## Searching films with (11-20) faces for a chosen surface energy

The question is which of 15 films with (11-20) faces has a surface energy of 0.547 J/m², within 0.080 J/m². The surface energy is calculated for one candidate at a time with MACE-MPA-0 in MACE. Earlier calculations provide the mean nearest-neighbour distance for all candidates. The table gives them.

| candidate | crystal structure | film | mean nearest-neighbour distance (Å) |
|---|---|---|---|
| AlGa2SbAs2(11-20) | P3m1 | 6.2 Å | 2.4875 |
| InCuO2(11-20) | R-3m | 10.1 Å | 1.9293 |
| Hf2Ti2C3N(11-20) | R-3m | 4.7 Å | 2.1275 |
| CuPtSn2(11-20) | P-3m1 | 6.2 Å | 2.6723 |
| TaNbC2(11-20) | P-6m2 | 7.3 Å | 2.0481 |
| AlWN2(11-20) | P3m1 | 8.9 Å | 1.9007 |
| MgTiO3(11-20) | R-3 | 10.1 Å | 1.9029 |
| NbAlN2(11-20) | R-3m | 8.6 Å | 2.0264 |
| Li5NCl2(11-20) | R-3m | 7.2 Å | 2.1194 |
| AgAu(11-20) | WC type | 8.7 Å | 2.8339 |
| Cs2GaAgCl6(11-20) | P-3m1 | 14.8 Å | 2.6466 |
| GaIn2SbAs2(11-20) | P3m1 | 8.8 Å | 2.6059 |
| Al4AsP3(11-20) | R3m | 9.8 Å | 2.3509 |
| CoNiSi4(11-20) | R-3m | 3.8 Å | 2.3076 |
| AlGaInSb3(11-20) | P3m1 | 8.9 Å | 2.6981 |

For films with (11-20) faces, the mean nearest-neighbour distance and the surface energy tend to move in opposite directions. A larger mean nearest-neighbour distance usually means a lower surface energy. The search uses this pattern. The search starts with Cs2GaAgCl6(11-20). The result is 0.121 J/m². A result that is too low calls for a smaller mean nearest-neighbour distance. The candidate AlGa2SbAs2(11-20) has 2.4875 Å. It yields 0.505 J/m². With this result the search is complete after two runs. This crystal is the answer.